## Finding the biaxial strain in the (001) plane that gives MgSiGeSnN4 (Cm) a wanted density

Using PBEsol in VASP 6.6.1, the density of MgSiGeSnN4 (Cm) is calculated at several values of the biaxial strain in the (001) plane until it comes to 5.02 g/cm³, within 0.01 g/cm³. Possible runs are restricted to the settings -1, 0, +1 and +2 %.

The first run, at +2 %, gives 4.80 g/cm³.

Current value: too low. Because stretching a crystal usually lowers its density, the search moves toward +1 %. Result: 4.87 g/cm³.

From the last two results, a straight line meets the target at roughly -1.1 %. The run at -1 %, the closest available, gives 5.02 g/cm³.

The result falls within the tolerance. No further runs are needed.